**Which pressure gives Zr2Al2O7 (C2/m) the wanted mean nearest-neighbour distance**

The question is at which pressure the mean nearest-neighbour distance of Zr2Al2O7 (C2/m) reaches 1.8048 Å, within 0.0006 Å. I answered it with PBEsol calculations in VASP. The setup allows runs at 0, 4, 8 and 12 GPa and at no other settings.

Run one, at 0 GPa: 1.8157 Å. The value so far is too high. Since pressure usually brings the atoms closer together, the next run was 4 GPa, which gave 1.8125 Å. A straight line through the last two runs reaches the target at about 13.6 GPa. The nearest available setting is 12 GPa, which gives 1.8047 Å. The result is within the tolerance. The search is finished after three runs.